### Finding the strain along [100] under uniaxial stress that gives Ta3NbO10 (Amm2) a desired volume per atom

At which strain along [100] under uniaxial stress does the volume per atom of Ta3NbO10 (Amm2) come to 18.068 Å³, within 0.010 Å³? We settle this by calculations with CHGNet 0.3.0 in the chgnet package. Calculations are available only at the following settings: 0, +0.5, +1 and +1.5 %.

Starting at 0 %, the result is 18.007 Å³. With the result too low, we can rely on a simple physical fact: stretching a crystal usually gives it more volume. The setting that this suggests next is +0.5 %, and it gives 18.074 Å³. This is close enough to 18.068 Å³ to end the search, which took two runs in total.